At which share of As replaced by P does the mean nearest-neighbour distance of GaAlAs2 (P-4m2) reach 2.3884 Å, within 0.0020 Å? I answer this with PET-OMat-S calculations in UPET. Calculations can be run at 0, 25, 50, 75 and 100 %, but not at values in between or beyond these.

At 100 %, the first calculation yields 2.3828 Å.

Because the first run, at the end of the range, gave a value that was too low, I could only move in one direction. I chose 50 % and obtained 2.4110 Å.

The target lies between the results at 50 % and 100 %, so I run at 75 %, which lies between them. It gives 2.3941 Å.

This search found no setting within the tolerance. The target, 2.3884 Å, lies between the results of the neighbours 75 % and 100 %. I keep 100 % as the closest, with 2.3828 Å, and a linear estimate between the two gives about 88 %.